Share of Nb replaced by Ta needed for Hf4Nb3C7 (C2/m) to reach a target volume per atom

The task was to find the share of Nb replaced by Ta at which the volume per atom of Hf4Nb3C7 (C2/m) reached 11.832 Å³, within 0.007 Å³. This was determined with rev-vdW-DF2 calculations in CP2K 2026.2. Runs were possible only at 0, 33.3, 66.7 and 100 %.

The first run, at 100 %, gave 11.743 Å³.
The initial setting was at one end of the range, and the result was too low. All remaining candidates lay on one side of it. The next run used 33.3 % and gave 11.834 Å³.
This satisfied the target value, 11.832 Å³, within the tolerance. The search was stopped after two runs.